The aim here is to find which of 14 crystals that contain sulfur has a longitudinal speed of sound of 5.6 km/s within 0.1 km/s, calculating the longitudinal speed of sound with PBEsol in VASP for one candidate at a time.

The following table gives the known mean atomic mass of each candidate.

```
candidate	mean atomic mass (u)
NaSrLiGeS4 (I-4)	39.8
Ca3SiS (Imma)	36.1
NaLuS2 (R-3m)	65.5
LiAlS2 (P3m1)	24.5
Cs2HgS2O6 (R-3m)	57.0
Pb3Se2S (P-3m1)	135.3
Zn4HgS5 (R3m)	62.2
SnPbSeS (R3m)	109.2
KGaS2 (I-42d)	43.2
Zn4Te2SeS (P-42m)	78.5
HgS (P6_3mc)	116.3
NbS (I4_1md)	62.5
KTaS3 (cubic perovskite)	63.2
Cd4HgSe4S (R3m)	99.8
```

Since earlier results for crystals that contain sulfur mostly pair a higher mean atomic mass with a lower longitudinal speed of sound, candidates were chosen with this in mind. The first candidate is NaSrLiGeS4, whose longitudinal speed of sound comes out as 4.5 km/s. To raise the value, the search moves to a lower mean atomic mass and takes LiAlS2 (24.5 u), which gives 5.7 km/s. The value is close enough to 5.6 km/s to identify this crystal as the one sought, after two runs.